This report covers a search among 12 films with (11-20) faces that contain sulfur for an electron affinity of 3.076 eV within 0.070 eV. Each candidate is calculated separately with PBEsol in GPAW. Relaxation of the structures had been done separately with r2SCAN.

For each candidate, the band gap from earlier calculations is as follows.

```
candidate,crystal structure,film,band gap (eV)
Zn2BeSe2S(11-20),P3m1,9.5 Å,2.36
Mg4Se3S(11-20),P-6m2,11.1 Å,2.19
YTlS2(11-20),R-3m,4.0 Å,2.43
HgGeS(11-20),P3m1,7.1 Å,1.13
Pb2TeS(11-20),R-3m,8.9 Å,1.11
GeSnSeS(11-20),R3m,4.0 Å,1.13
ZnHgSeS(11-20),R3m,8.1 Å,1.22
Ca3SeS2(11-20),P-6m2,8.0 Å,2.25
Hg2TeS(11-20),R3m,6.6 Å,0.81
NaYS2(11-20),R-3m,9.8 Å,1.75
Hg3TeS2(11-20),P3m1,8.8 Å,0.77
Zn2BeS3(11-20),P3m1,3.7 Å,3.62
```

Among films with (11-20) faces that contain sulfur, a larger band gap has mostly gone with a smaller electron affinity in earlier results, and the search uses this to choose the next candidate. Hg3TeS2(11-20) is calculated first and gives 4.531 eV. Too high. Moving to a larger band gap, YTlS2(11-20) (2.43 eV) is calculated and yields 3.061 eV. This crystal meets the target, and no further candidates need to be checked.